# Mg2ZnCdO4 (P3m1): finding the biaxial strain in the (0001) plane that gives the wanted density

Here we look for a biaxial strain in the (0001) plane that brings the density of Mg2ZnCdO4 (P3m1) to 4.64 g/cm³. The tolerance is 0.01 g/cm³. The runs use PBEsol in the unnamed code. Only a fixed set of settings can be run: -1.2, 0, +1.2 and +2.4 %.

The first try is at 0 %, and it gives 4.69 g/cm³.

The last value was too high. Since stretching a crystal usually lowers its density, the right move is toward +1.2 %. The result there is 4.64 g/cm³. That is within the tolerance, so the search stops here.